I now ask what share of B replaced by Al brings the maximum zone-centre vibration frequency of BP (zinc blende) to 497 cm⁻¹, allowing a tolerance of 30 cm⁻¹. To find out, I carried out a series of r2SCAN calculations in GPAW. The available data are limited to the settings 0, 25, 50, 75 and 100 %.

The run at 75 %, with which I began, gives 573 cm⁻¹. Being above the target, this result calls for a second run to establish the direction. At 25 % I obtain 707 cm⁻¹. The direction was wrong. On the other side, at 100 %, I find 438 cm⁻¹. The search ends without a setting that satisfies the tolerance. I find the target of 497 cm⁻¹ enclosed by the results of the neighbouring settings 75 % and 100 %, yet both miss it by too much. The closest result is 438 cm⁻¹, for 100 %. Interpolating linearly between the two, I estimate that the target would be reached at about 89 %.